## Target density among crystals that contain cobalt

Target: a density of 10.373 g/cm³ ± 0.090 g/cm³, sought among 10 crystals that contain cobalt. Each candidate is a separate MACE-MPA-0 calculation in MACE 0.3.16. The table below gives the known mean atomic mass for every candidate.

| candidate | structure | mean atomic mass (u) |
|---|---|---|
| CoNi2PdGe4 | Pm | 72 |
| Lu2CoRu5B4 | Cmmm | 80 |
| Al3CoNi2 | P-3m1 | 43 |
| Fe6CoNi | P4/mmm | 57 |
| TiCdCo6C2 | P4/mmm | 54 |
| Co4Ni4CN | P4/mmm | 50 |
| AlCo2O4 | spinel | 30 |
| CaCoNiAs2 | I-4m2 | 62 |
| CoNiSi | half-Heusler | 49 |
| TiVMnCo | P4mm | 53 |

For crystals that contain cobalt, earlier results link a higher mean atomic mass to a higher density in most cases, so candidates were chosen with this in mind.

Starting with Al3CoNi2, the calculated density is 5.990 g/cm³. To bring the value up, a candidate with a higher mean atomic mass is needed. Lu2CoRu5B4, whose mean atomic mass is 80 u, gives 10.383 g/cm³. The search ends with this crystal, whose result is within the tolerance.